Search for the biaxial strain in the (11-20) plane that yields a specified density in CdCu2SnO4 (P-3m1)

Runs at different values of the biaxial strain in the (11-20) plane were performed with MACE-MPA-0 in MACE 0.3.16 in order to bring the density of CdCu2SnO4 (P-3m1) to 5.81 g/cm³, within 0.01 g/cm³. Only the settings -0.8, 0, +0.8 and +1.6 % could be sampled in the runs.

The first calculation, at 0 %, gives 5.85 g/cm³.

The last value was found to be too high. This points to the side of +0.8 %, because stretching a crystal usually lowers its density, and a value of 5.81 g/cm³ was obtained with that setting.

Since the deviation from 5.81 g/cm³ is within the tolerance, this setting was accepted and the search was terminated after two runs.